We look for the biaxial strain in the (001) plane that brings the density of Ti2Nb3VN6 (Cm) to 7.20 g/cm³ (tolerance 0.01 g/cm³), using PBE in the unnamed plane-wave code. Runs are possible only at -3, -2, -1 and 0 %.

A run at 0 % opens the search with 6.97 g/cm³.

The current result is too low. It is known that stretching a crystal usually lowers its density. This points to -2 %, which gives 7.14 g/cm³.

By a straight line through the two latest runs, the target falls at about -2.7 %. The closest setting, -3 %, yields 7.20 g/cm³.

The value falls within the tolerance. No further run is needed.